I want the thickness of a film with (001) faces at which Li2O (Pnma) has a mean nearest-neighbour distance of 1.8507 Å, to within 0.0030 Å. The runs are r2SCAN calculations in the unnamed code. I can only run the calculations at 5.8, 8.7, 11.7 and 14.6 Å.

First run at 8.7 Å: 1.8836 Å. Too high, and the direction is unknown after one run. Second run at 14.6 Å: 1.9063 Å. Moving this way makes it worse, so the next run is at 5.8 Å instead. Result: 1.8525 Å. That is within the tolerance, so I stop here after three runs.